This section determines the strain along [0001] under uniaxial stress at which W4MoN5 (P-6m2) attains a mean nearest-neighbour distance of 2.185 Å, within 0.001 Å, using r2SCAN calculations carried out in VASP 6.6.1. Calculations are available at -1, -0.5, 0, +0.5 and +1 % and at no other settings.

Starting at 0 % gives a value of 2.180 Å.

It is known that stretching a crystal usually moves its atoms apart. Given a value that is too low, the search turns to +1 %, where the result is 2.185 Å.

The run at +1 % gives 2.185 Å, which meets the target. In all, two runs were needed.